**A step-by-step screen of crystals that contain nitrogen for a wanted density**

Suppose we need a crystal with a density of 5.099 g/cm³, within 0.200 g/cm³, and we have 12 crystals that contain nitrogen to choose from. The density is calculated with PET-MAD-S 1.6 in UPET, one candidate at a time.

For each candidate the mean atomic mass is known in advance, as the following table shows.

```
candidate           mean atomic mass (u)
NbVCN (P3m1)                        42.5
Hf3Ti2N5 (C2/m)                     70.1
GaIn2AsN2 (Imm2)                    67.0
Zr3HfMo2N6 (P-3m1)                  60.7
AlGa2SbN4 (P-42m)                   43.0
ZrTi7N4 (Amm2)                      40.2
GaIn3Sb3N (Amm2)                    99.2
ZrHf3SiCN2 (P1)                     86.9
Ga2PN (P4/mmm)                      46.1
ScInN2 (R-3m)                       46.9
ScAl3N4 (Pm-3m)                     22.7
Hf2NbC2N (P3m1)                     81.3
```

We can let earlier results guide the search. Among crystals that contain nitrogen, those with a higher mean atomic mass have mostly also shown a higher density.

To get started, we calculate Ga2PN and obtain 5.774 g/cm³. The result is too high. Following our rule, we turn to ZrTi7N4, which has a lower mean atomic mass of 40.2 u, and obtain 5.226 g/cm³. With this result we have found the crystal we were after, and no further calculations are needed. In total, the search for 5.099 g/cm³ took two runs.